**Screening crystals of space group P-43m by maximum zone-centre phonon frequency without LO shift**

There are 11 crystals of space group P-43m to choose from. We want one whose maximum zone-centre phonon frequency without LO shift is 421 cm⁻¹, within 10 cm⁻¹, and we calculate one candidate at a time with PBE in VASP 6.6.1. Before we begin, it helps to see what is known. Earlier calculations give the following volumes per atom for the candidates.

| candidate | volume per atom (Å³) |
|---|---|
| Rb4SeS4 | 35.306 |
| NbCu3S4 | 21.276 |
| Li4InAg3S4 | 19.735 |
| NbAg3S4 | 28.184 |
| SnC7 | 8.146 |
| BaNaIn3P4 | 29.907 |
| Al4AsP3 | 21.494 |
| Mg4ZrN4 | 13.406 |
| Mg4TiN4 | 12.631 |
| CaMg7Ge4 | 23.113 |
| GaIn3N4 | 14.929 |

For crystals of space group P-43m, earlier results suggest a pattern. Where the volume per atom is larger, the maximum zone-centre phonon frequency without LO shift is mostly lower. We let this guide the search.

We begin with Mg4ZrN4. Its maximum zone-centre phonon frequency without LO shift comes out as 646 cm⁻¹. Too high. To bring the value down, we move to a larger volume per atom. The next candidate is NbCu3S4 with 21.276 Å³, and it gives 421 cm⁻¹. This is within the tolerance of the target, so this crystal is the one we were looking for.